For Tl3AsSe3 (R3m), we search for the pressure that yields a lattice parameter a of 9.7598 Å, allowing a deviation of 0.0200 Å. Each trial is a calculation with r2SCAN in GPAW. A run is possible at each of 0, 1, 2 and 3 GPa, and these are the only settings we can use.

The search opens with a run at 1 GPa, and the result is 9.8726 Å. The result up to this point is too high. It is known that pressure usually shortens the lattice parameters, so the setting has to be shifted accordingly, and with 3 GPa the calculation gives 9.6537 Å. The linear estimate based on the two most recent runs is about 2.0 GPa. Since 2 GPa is the nearest setting available, we calculate there and find 9.7525 Å. Since this is within the tolerance, no further runs are needed, and the search ends after three runs.